# Search over biaxial strain in the (001) plane for the target mean nearest-neighbour distance of Co3Ni2IrRu2 (Pmmm)

This memo records a search for the biaxial strain in the (001) plane at which Co3Ni2IrRu2 (Pmmm) has a mean nearest-neighbour distance of 2.547 Å, within 0.001 Å, using PET-OMat-S in UPET. The accessible settings are limited to -1.5, -0.75, 0, +0.75 and +1.5 %.

Starting at +1.5 %, the calculation gives 2.550 Å. Status: too high. Because stretching a crystal usually moves its atoms apart, the search moves to 0 %, which yields 2.542 Å. Drawing a straight line through the last two points puts the target near +0.94 %. The run at +0.75 %, the closest available setting, gives 2.547 Å. The result meets the target of 2.547 Å within tolerance. The search ends after three runs.